Target: a maximum zone-centre phonon frequency without LO shift of 452 cm⁻¹, within 10 cm⁻¹. Candidates: 10 crystals that contain oxygen. I calculate them one by one with PBE, in SIESTA 5.4.2.

Each candidate's mean nearest-neighbour distance, taken from earlier calculations, is shown below.

\begin{tabular}{lr}
\hline
candidate & mean nearest-neighbour distance (Å) \\
\hline
HfO2 (fluorite) & 2.206 \\
NbWCO (P3m1) & 2.042 \\
KNaO (half-Heusler) & 2.647 \\
Li2TaAsO6 (R-3) & 1.910 \\
HfO2 (P4\_2/nmc) & 2.070 \\
MgCuO2 (P-6m2) & 2.048 \\
WMoCO (P3m1) & 2.022 \\
Ba2HgO3 (C2/c) & 2.368 \\
PbTiO3 (cubic perovskite) & 2.148 \\
ZnCdO2 (P3m1) & 2.048 \\
\hline
\end{tabular}

I rely on a trend seen in earlier results for crystals that contain oxygen: a larger mean nearest-neighbour distance usually means a lower maximum zone-centre phonon frequency without LO shift. Starting with MgCuO2: 515 cm⁻¹. Too high. Moving to a larger mean nearest-neighbour distance, the next choice is PbTiO3 (2.148 Å), which yields 454 cm⁻¹. This crystal meets the target. Done after two runs.